# Target uniaxial stress of LaLuTe6 (Amm2): scan over strain along [100] under uniaxial stress

Calculations with PBE+D3(BJ) in VASP 6.6.1 were run for LaLuTe6 (Amm2) to find the strain along [100] under uniaxial stress giving a uniaxial stress of 1.12 GPa, within 0.10 GPa. Runs could be carried out only at -2.4, -1.2, +1.2 and +2.4 %.

The first run, at +1.2 %, gave 0.49 GPa. The next setting followed from physics: more stretching needs more tensile stress. As the value was too low, we ran +2.4 %, which gave 1.11 GPa. This was close enough to the target, and we stopped the search at that point.